Among 14 point defects in crystals that contain indium, we search for one whose substitution energy is 2.31 eV within 0.07 eV. The candidates are calculated one by one with r2SCAN+D3(BJ), using VASP. The candidates and their change in volume per atom, as known from earlier calculations, are these:

| candidate | crystal structure | defect | change in volume (%) |
|---|---|---|---|
| InSe | P-6m2 | Bi-doped, cell of 32 atoms | 1.23 |
| InSiTe3 | P-31m | Sn-doped, cell of 30 atoms | 0.20 |
| InSbTe2Se | R3m | As-doped, cell of 35 atoms | -0.85 |
| GaInSeS | R3m | I-doped, cell of 32 atoms | 2.69 |
| Ga3InSe4 | P3m1 | P-doped, cell of 32 atoms | -2.12 |
| GaIn2SeS3 | P3m1 | Sb-doped, cell of 28 atoms | 1.05 |
| Ga3InS4 | P3m1 | Cl-doped, cell of 32 atoms | 0.19 |
| GaIn3Se4 | P3m1 | Hg-doped, cell of 32 atoms | 0.06 |
| GaIn3Te2Se2 | P3m1 | Sb-doped, cell of 32 atoms | -0.79 |
| Zn3In2S6 | P3m1 | Cu-doped, cell of 33 atoms | -0.37 |
| In2SeS | Pm | As-doped, cell of 32 atoms | 0.07 |
| GaInTeSe | R3m | Sb-doped, cell of 28 atoms | -0.94 |
| GaInSe2 | P3m1 | Bi-doped, cell of 32 atoms | 1.46 |
| In2TeSe | P6_3mc | Cd-doped, cell of 32 atoms | -1.12 |

For point defects in crystals that contain indium, earlier calculations show that the substitution energy is mostly higher where the change in volume per atom is larger. We made use of this trend when choosing candidates.

The first candidate is Sb-doped GaInTeSe, and its substitution energy comes out as 1.23 eV. Since the value is too low, the next choice is Bi-doped GaInSe2, with a larger change in volume per atom of 1.46 %. Its result is 2.28 eV. Since this crystal meets the target, we stop here.